The aim was to find the biaxial strain in the (0001) plane at which the volume per atom of ScAlIn2O6 (R3) reached 11.282 Å³, within 0.030 Å³. This was done with PBEsol calculations in GPAW 26.7.0. Only the settings -2.4, -1.2, 0, +1.2 and +2.4 % were available for the runs.

Starting at −1.2 %, the first result was 11.147 Å³. The value so far was too low. Since stretching a crystal usually gives it more volume, the next run used +1.2 %, which gave 11.443 Å³. Drawing a straight line through the last two results placed the target near −0.1 %. The closest setting available was 0 %, and it gave 11.293 Å³. This was within the tolerance, and the search ended there.